## Biaxial strain in the (0001) plane as a means of adjusting the in-plane stress of ZrPCl (P3m1)

Calculations with PBE+D3(BJ) in GPAW were used to find the biaxial strain in the (0001) plane at which ZrPCl (P3m1) has an in-plane stress of −1.7 GPa, within 0.3 GPa. Calculations are available only at -2.4, -1.2, +1.2 and +2.4 %.

We started at +1.2 % and obtained 1.4 GPa.

So far the result is too high. It is known that more stretching needs more tensile stress. The search therefore moves to −1.2 %. There the value is −1.6 GPa.

This lies within the tolerance of the target value. No further runs are needed.